Here is the question. At which shear strain between [001] and [100] does the mean nearest-neighbour distance of Sr2FeNiO6 (P4/mmm) reach 2.058 Å, within 0.001 Å? We answer it with PBE calculations in VASP 6.6.1. The catch is that runs exist for 0, +1.12, +2.25 and +3.38 % and for nothing in between.

The search begins at 0 %, which gives 2.061 Å. With the extreme setting yielding an excessive value in the first run, the remaining candidates all lie on a single side. The subsequent calculation at +1.12 % returns 2.058 Å. This meets the target 2.058 Å within the tolerance. No more runs are needed.